## A target band gap among single layers

Which of 11 single layers has a band gap of 2.94 eV, within 0.10 eV? The band gap is calculated with TPSS in VASP, one candidate at a time.

Earlier calculations already give the mean nearest-neighbour distance of each candidate. The table below lists them.

| candidate | mean nearest-neighbour distance (Å) |
|---|---|
| NiI2 | 2.74 |
| SnPbO2 | 2.27 |
| Ge2Sb2S5 | 2.69 |
| MgSn5O6 | 2.15 |
| BiSb3Te4SeS | 2.95 |
| AlBN2 | 1.54 |
| BiSbTe3 | 3.07 |
| Sn3Se2S4 | 2.61 |
| Sn3Te2S4 | 2.65 |
| Sb2Se3 | 2.85 |
| AlB3N4 | 1.50 |

Past calculations on single layers point to a trend. A larger mean nearest-neighbour distance mostly comes with a smaller band gap. This guides the choice of candidates.

The first calculation is for BiSb3Te4SeS. It yields 0.72 eV. That is too low, so the next candidate should have a smaller mean nearest-neighbour distance. The choice is MgSn5O6, whose mean nearest-neighbour distance is 2.15 Å. It gives 2.91 eV. The result for MgSn5O6 is 2.91 eV, which meets the target of 2.94 eV. The search needed two runs.